**A crystal among crystals that contain germanium with the target band gap**

I went looking among 11 crystals that contain germanium for one with a band gap of 1.100 eV (tolerance 0.100 eV), running VASP with G0W0@PBE on one candidate after another. Before these calculations I had relaxed the crystal structures with PBE. These are the candidates, each with its known mean atomic mass:

\begin{tabular}{lrr}
\hline
candidate & structure & mean atomic mass (u) \\
\hline
Si5GeSn2 & Pm & 56 \\
Ge2Pb2TeSe3 & Cm & 116 \\
Si5GeC6 & P3m1 & 24 \\
ZrHfGeO6 & P3m1 & 49 \\
SiGe & P3m1 & 50 \\
Si3Ge & P2\_1/m & 39 \\
TiSi2GeN4O2 & P1 & 26 \\
Si7Ge & P-4m2 & 34 \\
GeO2 & Pbcn & 35 \\
GeSiC2 & P6\_3mc & 31 \\
SiGe3O8 & Immm & 31 \\
\hline
\end{tabular}

From what we already know about crystals that contain germanium, a smaller band gap usually comes with a higher mean atomic mass. That guided the next pick.

First up was ZrHfGeO6, at 3.125 eV.

The result exceeded the target, and a candidate with a higher mean atomic mass was chosen, Ge2Pb2TeSe3 at 116 u. This gave 0.443 eV.

Too low. Next I took Si5GeSn2, whose mean atomic mass is lower (56 u), and got 0.761 eV.

That was too low. I tried SiGe next, with a mean atomic mass of 50 u, which is lower, and found 0.844 eV.

The search has come up empty. From what I have computed so far, and from the rule that steered the search, the mean atomic mass of the crystal we are after ought to lie between 49 u and 50 u. None of the untried candidates has a value there. For SiGe I found 0.844 eV, which is the closest result.